For a set of 13 films that contain zirconium, a candidate with an ionisation energy of 8.686 eV, within 0.200 eV, was sought. The calculations were performed with GPAW and PBE0@PBE, one candidate at a time. All calculations were performed on geometries previously relaxed with PBEsol. Below, the band gap known from earlier calculations is tabulated for each of the candidates.

```json
[
  {"candidate": "ZrO2(100)", "crystal structure": "P2_1/c", "film": "15.2 Å", "band gap (eV)": 6.1},
  {"candidate": "ZrGeO4(001)", "crystal structure": "I4_1/a", "film": "7.9 Å", "band gap (eV)": 6.6},
  {"candidate": "Zr3Se2O4(100)", "crystal structure": "–", "film": "8 Å, Se at the surface", "band gap (eV)": 3.8},
  {"candidate": "ZrHfO4(010)", "crystal structure": "P2_1/m", "film": "7.2 Å", "band gap (eV)": 6.3},
  {"candidate": "ZrGeSeO3(001)", "crystal structure": "–", "film": "10 Å, Se at the surface", "band gap (eV)": 2.0},
  {"candidate": "BaSrZr2O6(100)", "crystal structure": "I-42m", "film": "8.7 Å", "band gap (eV)": 6.0},
  {"candidate": "ZrS2(010)", "crystal structure": "P2_1/c", "film": "9.5 Å", "band gap (eV)": 2.4},
  {"candidate": "Zr3S2O4(100)", "crystal structure": "–", "film": "8 Å, S at the surface", "band gap (eV)": 3.2},
  {"candidate": "ZrSiO4(110)", "crystal structure": "I4_1/amd", "film": "9.4 Å", "band gap (eV)": 7.2},
  {"candidate": "Ca2ZrSnS6(010)", "crystal structure": "P2_1/c", "film": "3.5 Å", "band gap (eV)": 2.8},
  {"candidate": "ZrGeSO3(001)", "crystal structure": "–", "film": "10 Å, S at the surface", "band gap (eV)": 3.0},
  {"candidate": "Zr4HfO10(101)", "crystal structure": "I4/m", "film": "8.5 Å", "band gap (eV)": 6.5},
  {"candidate": "ZrSiC2(11-20)", "crystal structure": "P6_3mc", "film": "8.2 Å", "band gap (eV)": 2.3}
]
```

Among films that contain zirconium, a larger band gap has been found in earlier results to go mostly with a higher ionisation energy, and the selection was guided accordingly.

The calculation for ZrSiO4(110), chosen as the first candidate, yielded 9.489 eV.

A crystal with a smaller band gap was required, since the result was too high. For ZrO2(100), with 6.1 eV, the calculation yielded 8.814 eV.

Agreement within the tolerance was thereby obtained, and the search among the crystals was ended after two runs.